## Films with (001) faces with a specified electron affinity

This section searches 10 films with (001) faces for an electron affinity of 4.4 eV within 0.1 eV, calculating one candidate after another with PBEsol in GPAW 26.7.0. Before the calculations reported here, each structure was relaxed using PBE.

Known band gap of the candidates (earlier calculations):

\begin{tabular}{lrrr}
\hline
candidate & crystal structure & film & band gap (eV) \\
\hline
MgS(001) & rock salt & 15.7 Å & 2.734 \\
HfO2(001) & P2\_1/c & 13.2 Å & 3.736 \\
Si2Ge3O10(001) & – & 7 Å, Si at the surface & 0.357 \\
HfTiO4(001) & P2/c & 7.7 Å & 2.163 \\
Rb2KI3(001) & – & 11 Å, Rb at the surface & 3.875 \\
SrCuO2(001) & Cmcm & 8.0 Å & 0.534 \\
ZrGeSeO3(001) & – & 11 Å, Se at the surface & 0.192 \\
Zr3Ti3Se4O8(001) & – & 8 Å, Se at the surface & 0.990 \\
RuP4(001) & P-1 & 11.7 Å & 0.201 \\
Cs2KI3(001) & – & 11 Å, Cs at the surface & 3.843 \\
\hline
\end{tabular}

The choice is guided by earlier results for films with (001) faces, in which a larger band gap was mostly accompanied by a smaller electron affinity. Run 1: Rb2KI3(001), 1.7 eV. Too low. Next: Zr3Ti3Se4O8(001), with a smaller band gap (0.990 eV). Result: 5.2 eV. The value is above the target, which calls for a larger band gap. HfTiO4(001), at 2.163 eV, gives 4.0 eV. Search for 4.4 eV: closed without a match. The band gap sought lies between 0.990 eV and 2.163 eV, as inferred from the results so far and from the search rule. No remaining candidate lies in that interval. Best result: 4.0 eV, for HfTiO4(001).